Calculations with rigid-ion Morse in LAMMPS 22 Jul 2025 determine at which strain along [010] under uniaxial stress the mean nearest-neighbour distance of Si3SnO8 (C2/m) reaches 1.810 Å, to within 0.002 Å. No setting other than -2, -1, 0, +1 and +2 % can be run.

A first calculation at -1 % returns 1.819 Å.
This is too high, and a single run does not show which way to go. A second run at -2 % gives 1.826 Å.
Drawing a straight line through the last two points puts the target near +0.3 %. At 0 %, the nearest available setting, the value is 1.810 Å.
The result lies close enough to 1.810 Å, within the tolerance, and the search is complete.

The table gives every run from this text, in order of execution.

```
strain (%)  mean nearest-neighbour distance (Å)
-1                                        1.819
-2                                        1.826
0                                         1.810
```